### Picking a crystal from crystals that contain aluminium to match a set minimum direct gap

I search 10 crystals that contain aluminium for a minimum direct gap of 2.22 eV, allowing 0.10 eV. One candidate at a time, I compute the minimum direct gap with PBE in VASP. The geometries come from a prior relaxation with PBEsol. Below is the mean atomic mass of every candidate, known before the search.

| candidate | mean atomic mass (u) |
|---|---|
| NbAlO4 (P-4m2) | 31 |
| LaAlO3 (R-3c) | 43 |
| Al2B3As5 (R3m) | 46 |
| YSc3AlN5 (Cm) | 32 |
| AlGa7Sb8 (P-4m2) | 93 |
| AlIn2SbP2 (Imm2) | 73 |
| Al2BAs3 (I-4m2) | 48 |
| Y2ScAlO6 (P4/mmm) | 35 |
| TaNbAl2O8 (Cm) | 38 |
| TaAlPb2O6 (P4/mmm) | 72 |

I choose using a trend from earlier results for crystals that contain aluminium: where the mean atomic mass is higher, the minimum direct gap is mostly smaller.

First I calculate AlGa7Sb8: 0.20 eV. The value is too low, so the next candidate is TaAlPb2O6, with a lower mean atomic mass of 72 u. It yields 1.51 eV. The result is below the target. Next I try Al2BAs3, whose mean atomic mass is lower (48 u), and obtain 0.87 eV. This is against the rule of thumb: Al2BAs3 lies further from the target. Other factors besides the mean atomic mass matter, so I keep searching. Since that falls short, I pick NbAlO4, with the lower mean atomic mass of 31 u. Its result is 2.27 eV. That matches the target of 2.22 eV within the tolerance, so I stop here.